Selection from crystals of three elements by maximum zone-centre phonon frequency without LO shift

Sought is the crystal among 9 crystals of three elements with a maximum zone-centre phonon frequency without LO shift of 649.8 cm⁻¹, within 5.0 cm⁻¹. The maximum zone-centre phonon frequency without LO shift is calculated one candidate at a time with PBEsol in the unnamed code. For each candidate, the mean nearest-neighbour distance from previous calculations is shown in the table below.

| candidate | mean nearest-neighbour distance (Å) |
|---|---|
| TaPtMo2 (P4_2/mmc) | 2.5725 |
| ScGaO3 (C2/m) | 1.8875 |
| AlMoO4 (Cmmm) | 1.8958 |
| Ga2InN3 (C222) | 1.9896 |
| AlAgO2 (P3m1) | 1.9711 |
| Ti2Nb4C3 (P-3m1) | 2.1514 |
| HfGeN2 (R3m) | 2.0008 |
| TiVO4 (P-42_1m) | 1.8937 |
| CdPtF6 (R-3) | 1.9786 |

For crystals of three elements, earlier calculations indicate that the maximum zone-centre phonon frequency without LO shift is mostly lower where the mean nearest-neighbour distance is larger. Candidates are selected with this in mind.

For AlMoO4, the first candidate, the maximum zone-centre phonon frequency without LO shift comes out as 845.5 cm⁻¹. Since the value is too high, Ti2Nb4C3 is calculated next for its larger mean nearest-neighbour distance of 2.1514 Å. The result is 646.4 cm⁻¹. This crystal is therefore the one that was sought, and the search ends.